### Search for a target work function among films with (100) faces

We search 13 films with (100) faces for a work function of 4.462 eV, allowing a tolerance of 0.060 eV. Each candidate is treated individually with GPAW at the PBE level. For each candidate, the mean nearest-neighbour distance has been determined in earlier calculations. These values are collected below.

```
candidate        crystal structure                    film  mean nearest-neighbour distance (Å)
TaV(100)                      Cmmm                   8.0 Å                                2.618
Ga3SbS4(100)                I4/mmm                   5.5 Å                                2.523
KMnP(100)                   P4/nmm                   9.5 Å                                2.589
LaRhSi3(100)                  I4mm                   6.4 Å                                2.545
Cu2AgAuSn2(100)               I4mm                   8.4 Å                                2.671
Zr3Ga2(100)                 P4/mbm                   7.4 Å                                2.749
ZrNiGe2(100)                Pmn2_1                   3.9 Å                                2.513
TiCoSi(100)                   Pnma                  12.2 Å                                2.357
CoAsP(100)                    P2_1                   5.2 Å                                2.211
Zr9Si4C2(100)                    –  11 Å, C at the surface                                2.422
TiVO4(100)                   I-4m2                   7.5 Å                                1.838
Pd2SiGe(100)                Pmn2_1                   6.9 Å                                2.436
YPt2Si2(100)                P4/nmm                   4.2 Å                                2.494
```

Among films with (100) faces, previous calculations indicate that a larger mean nearest-neighbour distance generally accompanies a smaller work function, and the selection is made accordingly.

The initial candidate, TaV(100), returns a work function of 3.706 eV. With the result too low, TiCoSi(100) is selected for its smaller mean nearest-neighbour distance (2.357 Å). Its calculated value is 4.806 eV. Drawing a straight line through the last two points, the target corresponds to a mean nearest-neighbour distance near 2.439 Å. Of those left, Pd2SiGe(100) is closest at 2.436 Å, and its result is 4.461 eV. This crystal is therefore the one sought, and the search ends after three runs.